At which biaxial strain in the (001) plane does the mean nearest-neighbour distance of Zr2HfTiO8 (P-1) attain 1.991 Å, within a tolerance of 0.002 Å? This question is addressed by PBEsol calculations in VASP. Runs could be performed exclusively at -3, -1.5, 0, +1.5 and +3 %, and no intermediate settings were considered.

At +1.5 %, the first result is 2.019 Å.

The value obtained so far is too high. Since stretching a crystal usually moves its atoms apart, the next run used 0 %, which gave 2.010 Å.

A linear estimate based on the last two runs places the target near -3.2 %. The closest available setting is -3 %, which yields 1.990 Å.

The result agrees with the target of 1.991 Å within the tolerance, which concludes the search.